Calculations with r2SCAN in VASP are used to find the pressure that brings the lattice thermal conductivity at 300 K of MoN2 (P6_3/mmc) to 155 W/(m K), within 2 W/(m K). Calculations can be done at 0, 5, 10, 15 and 20 GPa and at no other setting.

The search begins at 0 GPa, with a result of 119 W/(m K).
A value that is too low at the outermost setting leaves a single direction open. The search therefore continues with 10 GPa and obtains 145 W/(m K).
A straight line through the last two runs reaches the target at about 13.8 GPa. The nearest setting available is 15 GPa, which gives 156 W/(m K).
With this value the target of 155 W/(m K) is met, and no further run is needed.